The aim of this search is to find the pressure at which the maximum zone-centre phonon frequency without LO shift of MgGa2O4 (spinel) reaches 690.1 cm⁻¹, within 1.0 cm⁻¹. The question is answered with PBEsol calculations in VASP 6.6.1. For this question, the available settings are 0, 1.5, 3 and 6 GPa. Runs at any setting in between cannot be made.

At 3 GPa, the first run gives a value of 697.1 cm⁻¹. The result so far is too high, but with only one point the direction of change is not yet known. A second run at 1.5 GPa gives 690.5 cm⁻¹. The value now agrees with the target of 690.1 cm⁻¹ within the tolerance, and the search is complete after two runs.